### Adjusting the share of Al replaced by Ga to set the band gap of AlN (wurtzite)

For AlN (wurtzite), the aim was to find the share of Al replaced by Ga at which the band gap came to 3.019 eV, to within 0.100 eV. This was done by calculations with LDA, using CP2K. All structures used here had first been relaxed with r2SCAN. Calculations could be performed at 0, 25, 50, 87.5 and 100 %, and at these settings alone.

The search began at 100 %, where the value came out at 1.893 eV.
The opening run sat at the limit of the available settings and fell short of the target. With every remaining setting lying on one side, 87.5 % followed and gave 2.169 eV.
The last two runs, joined by a straight line, pointed to about 49 %. The next run was therefore made at 50 %, the nearest setting available, and gave 3.064 eV.
It fell within the tolerance, so the search stopped at this point.

All calculations mentioned in this section appear below, listed in the sequence in which they were run.

```
share replaced (%),band gap (eV)
100,1.893
87.5,2.169
50,3.064
```